Search among crystals that contain gallium for a target Debye temperature

This entry searches 10 crystals that contain gallium for one with a Debye temperature of 176.79 K, within 20.00 K. Candidates are calculated one by one with PBEsol in the unnamed code.

Known mean atomic mass for each candidate:

<table>
<tr><th>candidate</th><th>mean atomic mass (u)</th></tr>
<tr><td>Sc3GaN4 (Pmmm)</td><td>33</td></tr>
<tr><td>GaIn5SbAs5 (P3m1)</td><td>95</td></tr>
<tr><td>Ga2AsP (P-4m2)</td><td>61</td></tr>
<tr><td>Al6GaBP8 (F-43m)</td><td>31</td></tr>
<tr><td>Al2Ga4PN5 (C2)</td><td>36</td></tr>
<tr><td>AlGa2In3P6 (P3m1)</td><td>58</td></tr>
<tr><td>AlGa4As5 (R3m)</td><td>68</td></tr>
<tr><td>Al3Ga2InP6 (P3m1)</td><td>43</td></tr>
<tr><td>Al4Ga2Sb3As3 (Pm)</td><td>70</td></tr>
<tr><td>GaBi (zinc blende)</td><td>139</td></tr>
</table>

For crystals that contain gallium, earlier results indicate that the Debye temperature is mostly lower where the mean atomic mass is higher. The search uses this to decide which candidate to try. Run 1 is Al4Ga2Sb3As3. Its Debye temperature comes out as 308.42 K. Too high, so the search moves to a higher mean atomic mass. GaIn5SbAs5 has 95 u and gives 232.90 K. That is too high. So the next candidate has a higher mean atomic mass: GaBi, with 139 u. It gives 177.72 K. That matches 176.79 K. Search done after three runs.